**SnO2 (rutile): the biaxial strain in the (001) plane that gives a chosen strain normal to the plane**

The strain normal to the plane of SnO2 (rutile) should reach 0.71 % within 0.10 %. The biaxial strain in the (001) plane is varied to find the point. Method: PBE, program: VASP 6.6.1. Calculations can be done for -2, -1, +1 and +2 % and for no other settings.

Starting point: −2 %. Result: 1.48 %.

Current value: too high. Since a crystal that is stretched in a plane usually gets thinner across it, the search moves toward −1 %. The run at −1 % gives 0.71 %.

The value is within the tolerance. The target was 0.71 %. Runs made: two runs.